The search seeks, among 14 films with (001) faces that contain iron, one with a maximum atomic spin moment of 2.2 μB to within 0.1 μB, calculating each candidate in turn with PBEsol in VASP. Earlier calculations give the following mean nearest-neighbour distances for the candidates.

\begin{tabular}{lrrr}
\hline
candidate & crystal structure & film & mean nearest-neighbour distance (Å) \\
\hline
Fe2CoPt(001) & Cmcm & 8.1 Å & 2.4379 \\
CrFeSi2(001) & P2\_1 & 9.0 Å & 2.2725 \\
Fe2Co(001) & – & 12 Å, Fe at the surface & 2.3946 \\
MnFe2(001) & Fmmm & 17.8 Å & 2.3865 \\
MnFeCo(001) & – & 12 Å, Mn at the surface & 2.4108 \\
Fe2Ni(001) & Cmcm & 5.1 Å & 2.4137 \\
Fe2Co4Pd3(001) & – & 12 Å, Fe at the surface & 2.4797 \\
Fe3Co2(001) & I4/mmm & 21.1 Å & 2.4127 \\
FeCoNiO3(001) & – & 13 Å, Ni at the surface & 2.0565 \\
Fe3NiB4(001) & – & 8 Å, Ni at the surface & 1.8993 \\
Fe3RuSi4(001) & – & 9 Å, Ru at the surface & 2.2915 \\
Fe2Co3(001) & C2/m & 7.9 Å & 2.3645 \\
FeB(001) & – & 7 Å, B at the surface & 1.9320 \\
FeCoMoB4(001) & – & 12 Å, Fe at the surface & 1.9331 \\
\hline
\end{tabular}

Earlier results for films with (001) faces that contain iron show that those with a larger mean nearest-neighbour distance mostly have a larger maximum atomic spin moment, which guides the choice of candidates.

For Fe2Ni(001), the first candidate, the maximum atomic spin moment comes out as 2.9 μB. The value is too high. Fe3RuSi4(001) is calculated next, because its mean nearest-neighbour distance of 2.2915 Å is smaller. The result is 0.5 μB. A straight line through the last two results puts the target at a mean nearest-neighbour distance of about 2.3781 Å. Of those left, MnFe2(001) comes nearest (2.3865 Å) and gives 2.2 μB. This crystal is therefore the one sought, and the search ends.